Using PBE+D3(BJ) in VASP, candidates from 9 crystals with the rock-salt structure are calculated one after another until one has a density of 6.98 g/cm³, within 0.40 g/cm³. Already available for all candidates is the mean atomic mass:

```
candidate  mean atomic mass (u)
LiCl                       21.2
TlCl                      119.9
RbBr                       82.7
HfC                        95.3
WC                         97.9
InTe                      121.2
InAs                       94.9
FeO                        35.9
KCl                        37.3
```

Guide for crystals with the rock-salt structure, from earlier results: a higher mean atomic mass mostly comes with a higher density. HfC is run first and yields 12.87 g/cm³. Too high, so next is KCl, with its lower mean atomic mass (37.3 u). It comes out at 2.01 g/cm³. To bring the value up, RbBr follows, whose mean atomic mass of 82.7 u is higher. Result: 3.36 g/cm³. The result falls short, so the search moves to a higher mean atomic mass: InAs (94.9 u) yields 6.89 g/cm³. That matches the target of 6.98 g/cm³, so this is the crystal sought. The search ends after four runs.